This search looks for the strain along [001] under uniaxial stress that brings the transverse strain of CeCdNi4 (F-43m) to -0.291 %. A deviation of up to 0.050 % is accepted. All runs use PET-OMat-S in UPET 0.3.1. Runs were possible only at the settings -1.5, -0.75, +0.75 and +1.5 %.

At -1.5 %, the calculation yields 0.561 %.

The result so far is too high. It is known that a crystal that is stretched in one direction usually shrinks across it. The next run therefore uses -0.75 %. It gives 0.277 %.

A straight line through the last two runs reaches the target at about +0.75 %. The nearest available setting is +0.75 %. It gives -0.270 %.

The result falls within the tolerance. In total, the search took three runs.